### Progress on a search of crystals of space group P4/mmm by density

We are looking for a crystal among 13 crystals of space group P4/mmm whose density is 10.9 g/cm³, to within 0.4 g/cm³. Each candidate is calculated with MACE-MPA-0 in MACE, one after the other.

The following table lists the mean atomic mass of each candidate, known before the search.

```
candidate  mean atomic mass (u)
PbSnS2                     97.5
MnCo3                      57.9
RuMo                       98.5
LaYSc2O6                   41.4
YCd4SbS4                   78.9
In2CO                      64.4
NbPb2SbO6                  72.5
MnCoPd6                    94.0
Al6Ni5Rh                   46.5
Sr2AlBiO6                  50.7
HfW                       181.2
Ta2CuW                    152.3
ZrAlSiC                    39.6
```

Earlier results for crystals of space group P4/mmm show that those with a higher mean atomic mass mostly have a higher density. We use this to guide the choice of candidates.

The first candidate is MnCo3, and its density comes out as 8.4 g/cm³.

The result is below the target, which points to a crystal with a higher mean atomic mass. Next is YCd4SbS4 (78.9 u), giving 5.1 g/cm³.

The result for YCd4SbS4 moved away from the target, against the rule of thumb, so the mean atomic mass is not all that counts. Since the value is too low, we picked HfW, which has a higher mean atomic mass of 181.2 u. The result is 16.0 g/cm³.

That is too high, so the next candidate should have a lower mean atomic mass. We chose RuMo, whose mean atomic mass is 98.5 u, and it gives 10.9 g/cm³.

This crystal meets the target within the tolerance, so no further candidates were needed after four runs.